The aim is a Debye temperature of 398 K, within 10 K, among 11 crystals of four elements. Each candidate gets its own HSE06 calculation in the unnamed plane-wave code. Mean nearest-neighbour distances for each candidate, from earlier calculations:

```
candidate	mean nearest-neighbour distance (Å)
SrCuPdGe2 (I-4m2)	2.68
Ga2CuPS2 (I-4m2)	2.33
AlNiCuIr (Pmmm)	2.51
Mg2Cd2Te3S (Cm)	2.66
TiGeN2O (Cc)	1.79
Ti6Co2NiW3 (Cmmm)	2.62
AlB2SbP2 (P3m1)	2.12
TiMnIrGe (F-43m)	2.58
Zr3TiNi4Ge4 (P-43m)	2.49
SrTaNiAs2 (I-4m2)	2.66
Al2GaSbAs2 (P3m1)	2.49
```

Among crystals of four elements, a larger mean nearest-neighbour distance has mostly gone with a lower Debye temperature in earlier results, so the choice is made with that in mind.

A first calculation on Zr3TiNi4Ge4 returns 464 K. With the value too high, Mg2Cd2Te3S comes next for its larger mean nearest-neighbour distance of 2.66 Å, and it gives 195 K. The linear estimate from the last two results is a mean nearest-neighbour distance of about 2.53 Å. Of the crystals left, AlNiCuIr, at 2.51 Å, is nearest, and it gives 404 K. Close enough to 398 K. This crystal is the one, found after three runs.